This search looks for the pressure at which the mean nearest-neighbour distance of BaF2 (fluorite) comes to 2.6335 Å, within 0.0050 Å, using LAK in VASP. The search is limited to the settings 0, 2.5, 5, 7.5 and 10 GPa.

We start at 7.5 GPa and obtain 2.6105 Å. The value so far is too low. Since pressure usually brings the atoms closer together, the search moves to 5 GPa, which gives 2.6342 Å. This lies within the tolerance of the target, so the search ends here.